**Finding the uniaxial strain along x that gives Y (hcp) a chosen volume per atom**

I want to find the uniaxial strain along x at which Y (hcp) has a volume per atom of 31.9 Å³, within 0.1 Å³. For this I use PBEsol in the unnamed code. For this question I work with the settings -1.5, -1, 0, +0.5, +1.5 and +3 % only, because those are the ones at which a run can be done.

My first calculation is at 0 %. It gives 31.4 Å³. Since the value is too low and stretching a crystal usually gives it more volume, I shift to +3 %. The result there is 32.3 Å³. A straight line through the last two runs reaches the target at about +1.67 %. The nearest setting available is +1.5 %, which gives 31.9 Å³. That meets the target 31.9 Å³ within the tolerance, and I stop.

Here I summarise all of the runs above, keeping the order in which I made them.

```
strain (%)  volume per atom (Å³)
0                           31.4
3                           32.3
1.5                         31.9
```